For TiMo3C4 (C2/m), I look for the biaxial strain in the (001) plane that brings the in-plane stress to -3.671 GPa, with a tolerance of 0.700 GPa. Each run is a PBEsol calculation in Quantum ESPRESSO 7.5. The settings at which I am able to carry out runs are -1, -0.5, +0.5 and +1 %.

I begin at +1 %, which gives 6.828 GPa.

My result is too high at this point. Since more stretching needs more tensile stress, the next setting should be +0.5 %. It gives 3.471 GPa.

From the last two runs, a straight line suggests about -0.56 %. I take -0.5 %, the nearest available setting, which gives -3.604 GPa.

This result lies within the tolerance of the target value, so no further run is needed.